Crystals that contain aluminium screened for a target elastic constant C11

Target: elastic constant C11 of 209.60 GPa, within 8.00 GPa, among 12 crystals that contain aluminium. Method MACE-MPA-0, program MACE 0.3.16, one candidate per run.

For reference, the formation energy of each candidate, known from previous calculations, is tabulated here.

```
candidate,structure,formation energy (eV/atom)
SrAl2PbO6,P4/mmm,-2.37
MgTiAl2O6,P4/mmm,-2.48
LuScAl2O6,P3m1,-3.28
AlInO3,R-3,-2.39
TaAlO4,I4_1/amd,-3.00
AlCu9Pt2,P4/mmm,-0.15
TiAl2Ru3,P-3m1,-0.75
BaCaAl4Si2Pb2,P3m1,-0.16
Ti2AlCo,P4/mmm,-0.30
Ce2AlBiO6,P4/mmm,-2.40
NdAl2BO6,R32,-2.70
Mn3Al5Cu3Hg,P4mm,-0.16
```

Among crystals that contain aluminium, earlier results indicate that a higher formation energy mostly goes with a lower elastic constant C11. The choice of candidates was guided by this.

First run, SrAl2PbO6: elastic constant C11 184.86 GPa. This is too low, so a crystal with a lower formation energy is taken next: NdAl2BO6, with −2.70 eV/atom. It gives 197.77 GPa. A straight line through the last two results puts the target at a formation energy of about −3.00 eV/atom. Of those left, TaAlO4 comes nearest (−3.00 eV/atom) and gives 463.51 GPa. No untried candidate lies between −3.00 eV/atom and −2.70 eV/atom in formation energy, which is the range indicated for the wanted crystal by the results and the search rule. The search was therefore stopped after three runs. Closest value recorded: 197.77 GPa, for NdAl2BO6.